To establish the thickness of a film with (110) faces at which the surface energy of AlAs (zinc blende) equaled 0.863 J/m² to within 0.001 J/m², a series of r2SCAN calculations was run in GPAW. Only the settings 4, 8, 12 and 16.1 Å were available for the calculations.

The first run, at 8 Å, gave 0.849 J/m². The value so far was too low, so a second calculation was performed at 12 Å to determine the direction. This gave 0.860 J/m². The previous step moved toward the target without reaching it. A run further along, at 16.1 Å, yielded 0.863 J/m². This met the target of 0.863 J/m² within the tolerance, completing the search after three runs.